Wanted is the shear strain between [100] and [010] at which the effective hole mass of CaZnSi2O6 (C2/c) comes to 2.436 mₑ, give or take 0.010 mₑ. The answer comes from calculations with r2SCAN in the unnamed code. Results can be obtained at 0, +0.75, +1.5 and +2.25 % only.

At 0 %, the first calculation gives 2.406 mₑ. At the extreme setting of the first run, the value is too low. This leaves settings on one side only. The search moves to +0.75 %. It gives 2.412 mₑ. The direction was right, but the step was too small. The next run is at +1.5 % and gives 2.463 mₑ. No setting meets the target. The target 2.436 mₑ falls between the results for +0.75 % and +1.5 %, which are neighbours. Both miss the tolerance. The nearer one is +0.75 %, at 2.412 mₑ. Linear interpolation gives about +1.10 %.

Each run above appears in the table below. The rows follow the order of the runs.

\begin{tabular}{lr}
\hline
strain (\%) & hole mass (mₑ) \\
\hline
0 & 2.406 \\
0.75 & 2.412 \\
1.5 & 2.463 \\
\hline
\end{tabular}